My question here is simple: what biaxial strain in the (0001) plane brings the mean nearest-neighbour distance of PbSbAsO6 (P312) to 1.9318 Å, give or take 0.0020 Å? To find out, I ran LDA calculations in VASP. I could only run the calculations at -2.4, -1.2, 0, +1.2 and +2.4 %, so the answer has to come from those settings.

I started at +2.4 % and got 1.9592 Å. So far the value was too high. It is well established that stretching a crystal usually moves its atoms apart, so the next setting to try was 0 %, and it gave 1.9412 Å. Drawing a straight line through the last two results, I expect the target near -1.3 %. I ran the closest available setting, -1.2 %, and got 1.9331 Å. This is within the tolerance, so the search is over.